## Search over share of Se replaced by Cl for a target distance to the site's neighbours of GaCuSe2 (I-42d)

At which share of Se replaced by Cl does the distance to the site's neighbours of GaCuSe2 (I-42d) reach 2.41 Å, within 0.01 Å? PBEsol calculations in the unnamed plane-wave code answer this. You can run the calculation at 0, 6.25, 12.5 and 25 %, but at no other setting.

We start at 12.5 % and obtain 2.56 Å. The value is too high, and with only one run the direction is open, so a second run is made at 6.25 %. Result: 2.54 Å. The value moved toward the target without reaching it. Going further, to 0 %, gives 2.41 Å. That meets the target 2.41 Å within the tolerance. Search complete after three runs.